For WSe2 (P6_3/mmc), we vary the biaxial strain in the (0001) plane until the effective hole mass matches 0.95 mₑ to within 0.01 mₑ, calculated with rev-vdW-DF2 in Quantum ESPRESSO 7.5. No setting other than -0.75, 0, +0.75 and +1.5 % can be sampled.

We start at +1.5 % and obtain 0.82 mₑ. The first run used a setting at one end of the available range and gave a value below the target, so only settings on one side remain. The next run, at 0 %, gives 0.90 mₑ. The last two results, joined by a straight line, meet the target at roughly -0.94 %. At -0.75 %, the nearest setting, the calculation yields 0.95 mₑ. This lies within the tolerance, and the search ends after three runs.

The complete sequence of runs is given in the table below.

```
strain (%)  hole mass (mₑ)
1.5                   0.82
0                     0.90
-0.75                 0.95
```